Search among crystals of space group R3m that contain bromine for a given volume per atom

Using PET-OMAD-S in UPET 0.3.1, candidates from 13 crystals of space group R3m that contain bromine are calculated in turn to find a volume per atom of 34.84 Å³, within 0.70 Å³. Known mean atomic mass of each candidate:

```
candidate,mean atomic mass (u)
Mg2PBr,39.9
LiAlPBr,36.2
NaYAsBr,66.7
NaAgBrCl,61.6
Cs3LuBr3Cl3,92.0
CuAgBr2,82.8
HgPbAsBr,140.7
TlSbPBr,109.3
CsBrO3,52.2
GaAuBrN,90.2
CdHgAsBr,117.0
RbBrO3,42.7
Zn2AsBr,71.4
```

Among crystals of space group R3m that contain bromine, a higher mean atomic mass has mostly gone with a larger volume per atom in earlier results, so that guides which candidate to try.

Starting with GaAuBrN: 17.21 Å³. Since the value is too low, HgPbAsBr is tried next for its higher mean atomic mass of 140.7 u. It gives 35.14 Å³. That matches the target of 34.84 Å³ within the tolerance. Search done after two runs.